### Searching among films with (110) faces for a given ionisation energy

Among 10 films with (110) faces, we look for one whose ionisation energy is 4.8 eV, allowing 0.1 eV. Each candidate's ionisation energy is calculated in turn using WC in PySCF. The crystal structures had been relaxed beforehand with a different method, PBE.

Earlier calculations provide the band gap for each of the candidates, which we collect in the table below.

```
candidate,crystal structure,film,band gap (eV)
CsKSnCl6(110),F-43m,7.4 Å,2.69
Zn3Se2S(110),–,"12 Å, S at the surface",1.51
ZnSe(110),–,"12 Å, Se at the surface",1.58
InP(110),–,"13 Å, P at the surface",0.95
In3SbP2(110),–,"13 Å, Sb at the surface",0.32
BN(110),zinc blende,5.1 Å,2.51
InAs(110),zinc blende,10.9 Å,0.54
Zn3TeSe2(110),–,"12 Å, Te at the surface",1.29
PbTe(110),rock salt,9.3 Å,0.92
Li2S(110),antifluorite,8.1 Å,3.68
```

For films with (110) faces, earlier results indicate that the band gap and the ionisation energy mostly rise together, with a larger band gap going with a higher ionisation energy. We let this guide the search.

The search starts with Zn3TeSe2(110), for which the result is 5.1 eV. Since the result is above the target, we turn to a crystal with a smaller band gap, namely PbTe(110) (0.92 eV). It gives 4.8 eV. This crystal satisfies the target of 4.8 eV, which ends the search.